My aim was a crystal with a Debye temperature of 178 K, within 20 K, chosen from 13 crystals of space group P2/m that contain tin. I calculated each candidate's Debye temperature in turn with MACE-MPA-0 in MACE.

I started from earlier calculations, which provide the volume per atom of every candidate, as listed below.

```
candidate	volume per atom (Å³)
CoAgAu2Sn4	21.925
Si5Sn	22.659
CoCu2AuSn4	19.846
SiSn3O8	11.380
Mg4SiSnO8	10.406
HfZn4SnO8	12.107
SiGe2SnO8	9.990
CoNi3Sn4	17.509
SiGeSn2O8	10.670
GeSn3O8	11.833
CrCoSn2	18.157
MnCoSn2	18.080
InCuAu2Sn4	24.382
```

In earlier results for crystals of space group P2/m that contain tin, a larger volume per atom is mostly paired with a lower Debye temperature. I used that pattern to decide which candidate to try.

The first candidate is CoCu2AuSn4, and its Debye temperature comes out as 225 K.

The result is above the target, so I picked CoAgAu2Sn4, whose volume per atom is larger at 21.925 Å³. It gives 186 K.

That meets the target of 178 K, so this crystal is the one.